For Ti4In2CO (P-3m1), what biaxial strain in the (0001) plane gives a mean nearest-neighbour distance of 2.332 Å within 0.001 Å? Calculations with MACE-MPA-0, done in MACE, will tell us. The calculations can only be run at the following settings: -1.5, -1, -0.5 and 0 %.

We begin at 0 % and obtain 2.335 Å. The result so far is too high. Since stretching a crystal usually moves its atoms apart, the next setting should lie on the side that corrects this, so we ran -1 %, which gave 2.329 Å.

From a linear estimate based on the last two runs, about -0.50 % should reach the target. The closest setting available is -0.5 %, giving 2.332 Å. That is close enough to the target of 2.332 Å, and no further runs were needed. In total the search took three runs.